**TaV (Cmmm): finding the right thickness of a film with (100) faces for a target mean nearest-neighbour distance**

At which thickness of a film with (100) faces does the mean nearest-neighbour distance of TaV (Cmmm) come to 2.622 Å, give or take 0.001 Å? We answer this with MACE-MPA-0 runs in MACE 0.3.16. The available settings are limited to 4.8, 6.4, 8 and 9.6 Å, and the answer must be sought among these.

We started at 6.4 Å and got 2.604 Å. That falls short, but one run isn't enough to pick a direction. At 4.8 Å we get 2.598 Å. Wrong direction. We switched to 9.6 Å on the other side and got 2.622 Å. Close enough to 2.622 Å, so we're done.